### Finding the share of Zn replaced by Cd that gives ZnTe (zinc blende) a chosen band gap

The question is which share of Zn replaced by Cd brings the band gap of ZnTe (zinc blende) to 0.67 eV, within 0.03 eV. Runs with vdW-DF-cx in Quantum ESPRESSO are used to find it. Structural relaxation preceded these calculations and was done with PBEsol. Runs could be carried out at 0, 25, 50, 75 and 100 % and at no other setting.

The first run, at 75 %, gives 0.77 eV. This value is too high. A single run does not show which way to go, so a second run is made at 50 %. It gives 0.85 eV. The change led away from the target. Reversing direction, the next run is at 100 %. It gives 0.67 eV. The target was 0.67 eV, and this result lies within the tolerance. The search therefore ends.

The complete set of runs is given below in the order of execution.

| share replaced (%) | band gap (eV) |
|---|---|
| 75 | 0.77 |
| 50 | 0.85 |
| 100 | 0.67 |